Search over biaxial strain in the (0001) plane for a chosen in-plane stress of ZrTaNb2N4 (P3m1)

Using LDA in VASP, I search for the biaxial strain in the (0001) plane that gives ZrTaNb2N4 (P3m1) an in-plane stress of −10.4 GPa, with a tolerance of 2.0 GPa. The workflow only runs at a fixed set of settings, so I can choose among -2.4, -1.2, +1.2 and +2.4 % and no other values.

At −2.4 %, the first calculation yields −19.5 GPa. At this point the result was too low. It is known that more stretching needs more tensile stress, so the next run used −1.2 % and gave −9.3 GPa. The search is complete after two runs, as the result falls within the tolerance. Exactly −10.4 GPa would lie at about −1.33 %, interpolated between the runs.